Screening crystals that contain cadmium for a target Young's modulus

We search 13 crystals that contain cadmium for one with a Young's modulus of 72 GPa. A deviation of up to 4 GPa is accepted. Each candidate is calculated in turn with SevenNet-l3i5 in SevenNet 0.13.0. Earlier calculations give the formation energy of each candidate. The table lists them.

| candidate | formation energy (eV/atom) |
|---|---|
| Zn3CdO4 (P-43m) | −1.3015 |
| ZnCdO2 (Pmc2_1) | −1.2132 |
| Cd3HgTeS3 (Cm) | −0.4536 |
| Ga2CdGeN4 (I-4) | −0.1949 |
| MgCd2Cu2HgO6 (Cm) | −0.8918 |
| MgZn5Cd2O8 (Pm) | −1.4519 |
| Cd4SiSnO8 (P2/m) | −1.4530 |
| CdSiAs2 (I-42d) | −0.1371 |
| ZnCdO2 (R3m) | −1.1697 |
| Cd2Ge2Bi2AsP (P1) | 0.0484 |
| ScAlCdTe4 (I-4) | −0.6606 |
| Li4Cd2SnPb (R-3m) | −0.3058 |
| ZnCdHg4Te3Se3 (Cm) | −0.2939 |

Among crystals that contain cadmium, a higher formation energy mostly goes with a lower Young's modulus. Earlier results show this. We use it to choose the next candidate.

1. The first crystal tried is ZnCdHg4Te3Se3. The result is 32 GPa.
2. This result is too low. A crystal with a lower formation energy is tried next. That is ScAlCdTe4, with a formation energy of −0.6606 eV/atom. It gives 28 GPa.
3. With ScAlCdTe4, the value moved the wrong way. The rule of thumb does not hold here. The formation energy alone does not decide the result. We continue. Since the result is too low, the next candidate has a lower formation energy. It is ZnCdO2 (R3m), whose formation energy is −1.1697 eV/atom. The calculation gives 69 GPa.

This value is close enough to 72 GPa. The search is complete after three runs.